The task is to identify which of 15 crystals of space group Pm has a band gap within 0.10 eV of 3.38 eV, calculating the band gap with LAK in VASP 6.6.1 for one candidate at a time. The geometries come from a prior relaxation with PBEsol.

The following table gives the known mean atomic mass of every candidate.

```
candidate    mean atomic mass (u)
TaNb2VO10                   41.26
MgZn5Se3S3                  57.02
Co2Ir2Si3Ge                 82.40
Zr3HfSi4                    70.56
BaSr2PbHF7                  54.48
In5Ni2AuPd2                110.13
MgHg5Se3S3                 113.36
Fe3Co2Ni3                   57.69
Si2GeSnO8                   31.29
Al2AsP                      39.96
In2AsP                      83.88
MgCd5Se3S3                  76.62
GaIn3N4                     58.78
NiPt2IrSi4                  94.18
In2AgAu2Pd5                126.35
```

Within crystals of space group Pm, earlier results link a higher mean atomic mass to a smaller band gap in most cases. Candidates are chosen with this in mind.

1. The search begins with NiPt2IrSi4, which gives 0.00 eV.
2. Too low. Next is Si2GeSnO8, whose mean atomic mass is lower at 31.29 u. Result: 3.37 eV.

This crystal meets the target of 3.38 eV, and the search stops here.